Our task is to find, among 13 crystals of space group R32, a crystal with a maximum zone-centre phonon frequency without LO shift of 586 cm⁻¹, within 8 cm⁻¹. Each candidate is calculated in turn with PBE, using the unnamed code.

Each candidate's mean nearest-neighbour distance is already available from earlier calculations, and the table below sets these values out.

| candidate | mean nearest-neighbour distance (Å) |
|---|---|
| YInO3 | 2.20 |
| BaGeO3 | 2.09 |
| LaLuAl2O6 | 2.00 |
| YScO3 | 2.16 |
| LaTiAl2O6 | 1.97 |
| ScInO3 | 2.11 |
| YTlO3 | 2.25 |
| LaYAl2O6 | 2.00 |
| SrGeO3 | 2.05 |
| ScGaO3 | 2.01 |
| AlBiO3 | 2.04 |
| InPO3 | 2.11 |
| ScBiO3 | 2.18 |

Earlier results for crystals of space group R32 show that those with a larger mean nearest-neighbour distance mostly have a lower maximum zone-centre phonon frequency without LO shift, and this guides our choice among the candidates.

Beginning with LaYAl2O6, we find a maximum zone-centre phonon frequency without LO shift of 727 cm⁻¹.

Since the result is too high, YScO3 comes next. Its mean nearest-neighbour distance of 2.16 Å is larger. The calculation gives 589 cm⁻¹.

The result lies close enough to the target of 586 cm⁻¹, and this crystal is therefore the one sought.